The task is to identify which of 12 crystals that contain silicon has a maximum zone-centre phonon frequency without LO shift of 800.5 cm⁻¹, within 20.0 cm⁻¹. The maximum zone-centre phonon frequency without LO shift is calculated with SevenNet-0 in SevenNet 0.13.0, one candidate at a time. The candidates and their volume per atom, as known from earlier calculations, are given in the table below.

```
candidate,structure,volume per atom (Å³)
CaAg2SiO4,I-42m,13.8
Co3Ni4PtSi4,Pm,11.4
ZrSi2GeO8,Pm,9.7
Hf3Co4Ni2Si6,F222,13.5
HfNbSi2O8,I-4,9.8
Si2GeSnO8,P2/m,9.6
Al2Ga2SiO8,C2/m,10.2
NbSi2BiO8,I-4m2,12.0
ZrHf2TiSi4,Pm,16.8
Pt4Si3Ge,Pm,15.9
Y2Al2SiGe,Amm2,20.2
Ta2NbSi6,C222,14.7
```

The choice of candidates is guided by earlier results for crystals that contain silicon, in which a larger volume per atom mostly accompanies a lower maximum zone-centre phonon frequency without LO shift. Co3Ni4PtSi4 is calculated first. Its maximum zone-centre phonon frequency without LO shift is 374.2 cm⁻¹. As the result falls short of the target, the next candidate should have a smaller volume per atom. Si2GeSnO8, at 9.6 Å³, is chosen and yields 870.2 cm⁻¹. According to a linear estimate based on the last two results, the target corresponds to a volume per atom of about 9.9 Å³. HfNbSi2O8, at 9.8 Å³, is the closest candidate remaining and gives 796.7 cm⁻¹. It is thus the crystal that was sought, and the search ends here.